Calculations with PW91 in GPAW 26.7.0 are used to find which of 11 crystals of three elements has a mean nearest-neighbour distance of 2.019 Å. Candidates are taken one by one, and a deviation of up to 0.030 Å is accepted. The mean atomic mass is already known for every candidate:

```
candidate  structure  mean atomic mass (u)
ScZn2Ni      Heusler                  58.6
Zr4Se3S        Pm-3m                  79.2
Zr3TaC4        Pm-3m                  62.8
Pb2TeSe       P4/mmm                 155.2
ZrZnF6         Fm-3m                  33.8
ZrSiO4          Cmmm                  30.6
HfTiC2        P4/mmm                  62.6
LaH2F         P6/mmm                  40.0
ZrHfN2         P-6m2                  74.4
ZnGa2O4       spinel                  38.4
TiMoN2         P-3m1                  43.0
```

In crystals of three elements, as earlier results show, the mean nearest-neighbour distance mostly rises with the mean atomic mass: a higher mean atomic mass goes with a larger mean nearest-neighbour distance. This guides the search. The first calculation, for LaH2F, gives 2.373 Å. Too high. The search moves to a lower mean atomic mass and takes ZrSiO4 (30.6 u). Its result is 1.869 Å. Joining the last two results by a straight line suggests a mean atomic mass of about 33.4 u. ZrZnF6, at 33.8 u, is the nearest remaining candidate and gives 2.017 Å. That settles it: this is the crystal that was looked for.